## Search among crystals of four elements for a target bulk modulus

Calculations with PBE in Quantum ESPRESSO are made for one candidate at a time to find which of 13 crystals of four elements has a bulk modulus of 123.4 GPa to within 4.0 GPa.

Table of mean nearest-neighbour distances for all candidates, taken from earlier calculations:

```
candidate	mean nearest-neighbour distance (Å)
NaLiNb2O4 (P-3m1)	2.171
LaZnPO (P4/nmm)	2.438
SiGe2SnO8 (Pmmm)	1.892
Mg4Al6SO12 (I-43m)	1.847
TiAl5CoW (P4/mmm)	2.654
La6AlInN2 (Fm-3m)	2.773
NaSiGeN3 (Cm)	1.866
NaLiTa2O4 (P-3m1)	2.170
ZnIn4CdO8 (F-43m)	2.152
Sc2AlBiO6 (R-3)	2.025
Sc3BePS4 (P-43m)	2.301
CsRbSnCl6 (F-43m)	2.759
ScGa2InO6 (R3)	1.987
```

In earlier results for crystals of four elements, mean nearest-neighbour distances and bulk moduli mostly moved in opposite directions: a larger mean nearest-neighbour distance, a lower bulk modulus. This trend guides the selection here. The first candidate is CsRbSnCl6. Its bulk modulus comes out as 9.3 GPa. The result is too low. Sc2AlBiO6, with a smaller mean nearest-neighbour distance (2.025 Å), follows and gives 139.4 GPa. By a linear estimate the target corresponds to a mean nearest-neighbour distance of about 2.115 Å. The nearest remaining candidate, ZnIn4CdO8 (2.152 Å), gives 125.6 GPa. The search ends here with this crystal. Total: three runs.